**Finding the share of Te replaced by Se that gives LiZnPTe4 (I-4) the wanted density**

Goal: find the share of Te replaced by Se that brings the density of LiZnPTe4 (I-4) to 4.0 g/cm³, give or take 0.1 g/cm³. Method: rev-vdW-DF2, code: CP2K. Only 0, 25, 50, 75 and 100 % are available as settings for a run.

Starting point: 0 %, which gives 4.6 g/cm³.
Because the first run already used an extreme setting and its value was too high, the search can only move in one direction. We tried 25 % next, which gives 4.5 g/cm³.
The value moved toward the target but did not reach it, so we push on to 50 %. The result is 4.4 g/cm³.
The last step went the right way but not far enough, so we go further, to 75 %. It gives 4.2 g/cm³.
The linear estimate from the two latest results is about 100 %. At 100 %, the nearest available setting, the result is 4.0 g/cm³.
This is within the tolerance, and the search is complete after five runs.

All runs from the steps above are gathered here in order of execution.

```
share replaced (%),density (g/cm³)
0,4.6
25,4.5
50,4.4
75,4.2
100,4.0
```